Search over share of Ag replaced by Au for a target mean nearest-neighbour distance in Al3Ag (Cu3Au type)

The aim here is to find the share of Ag replaced by Au at which Al3Ag (Cu3Au type) has a mean nearest-neighbour distance of 2.8451 Å, within 0.0007 Å. The mean nearest-neighbour distance was calculated with MACE-MPA-0 in MACE. The setting can take only the values 0, 25, 50, 75 and 100 %, and no other values were available for the calculations.

The search begins at 75 %, with a result of 2.8466 Å. The result is too high, but with only one point the direction of change is unknown. A second run at 100 % gives 2.8431 Å. No available setting meets the tolerance. The results for 75 % and 100 %, which are neighbours, bracket the target of 2.8451 Å, and of the two, 75 % comes closest with 2.8466 Å. Linear interpolation puts the target at about 86 %.